Finding the share of Fe replaced by Mg that gives FeO (rock salt) a desired density of states near the Fermi level

This section seeks the share of Fe replaced by Mg at which FeO (rock salt) attains a density of states near the Fermi level of 0.696 states/eV per atom, to within 0.020 states/eV per atom, using mBEEF as implemented in VASP. Calculations are available only at 0, 25, 50 and 75 %, so the answer can be given only in terms of these settings.

The first run, at 75 %, gives 0.337 states/eV per atom. The opening run used a setting at the limit of the range, and its value turned out to be too low. This left only one side of the range open, so the search moved on to 25 %, where the value was 0.594 states/eV per atom. A linear estimate based on the last two runs puts the target near 5 %. Since the closest setting available is 0 %, the run is made there, with a result of 0.709 states/eV per atom. Since this agrees with the target of 0.696 states/eV per atom within the tolerance, no further runs are needed.